Here we search 13 single layers for one whose in-plane Young's modulus comes to 46 N/m within 3 N/m. Calculations with LDA in VASP are run for one candidate at a time. Earlier calculations already give the mean nearest-neighbour distance of each candidate, as listed in the following table.

| candidate | mean nearest-neighbour distance (Å) |
|---|---|
| PbSe | 2.7874 |
| PtO2 | 2.0162 |
| HfSeS | 2.5511 |
| SnTe | 2.8838 |
| In2TeSe | 2.7073 |
| BiTeCl | 2.9253 |
| Sc2TeSe2 | 2.6948 |
| SbTeCl | 2.8611 |
| NbTe2 | 2.7725 |
| NiO | 1.8500 |
| ZrSeS | 2.5742 |
| MgCl2 | 2.4666 |
| Al2SeS | 2.3656 |

Among single layers, earlier results show that the in-plane Young's modulus is mostly lower when the mean nearest-neighbour distance is larger. This guided which candidate we tried.

First we calculate SbTeCl, which gives 32 N/m. This is too low, so we next take a crystal with a smaller mean nearest-neighbour distance: In2TeSe, whose mean nearest-neighbour distance is 2.7073 Å. It gives 48 N/m. This crystal fulfils the target of 46 N/m. It is the one we were looking for, found after two runs.